The task is to find the biaxial strain in the (0001) plane at which the minimum direct gap of GaAlAs2 (R3m) reaches 1.540 eV, within 0.008 eV. This is determined by calculations with r2SCAN+D4 in VASP. Geometry relaxation had been carried out with PBEsol and was not repeated here. Calculations are available only at the following settings: -2.4, -1.6, -0.8 and 0 %.

The search starts at 0 %, with a result of 1.467 eV.

The first run used a setting at one end of the range, and its result was too low. Only settings on one side of it remain, so -1.6 % is run next. It gives 1.599 eV.

A linear estimate from the last two points puts the target near -0.88 %. The run at -0.8 %, the closest available setting, gives 1.540 eV.

This is within the tolerance, and the search ends.

The runs described above are listed below in the order in which they were performed.

| strain (%) | minimum direct gap (eV) |
|---|---|
| 0 | 1.467 |
| -1.6 | 1.599 |
| -0.8 | 1.540 |